The task: find the share of Nb replaced by Ta at which SrNb3C6 (R3m) has a mean nearest-neighbour distance of 1.740 Å, to within 0.001 Å. We compute with PBE in the unnamed code. The set of possible settings consists of 0, 33.3, 66.7 and 100 % and nothing in between.

We begin with 33.3 %. The result is 1.731 Å. That is too low, and one run does not show which way to go, so we try 100 %. It gives 1.739 Å. That is close enough to the target 1.740 Å, and the search ends. It takes two runs in total.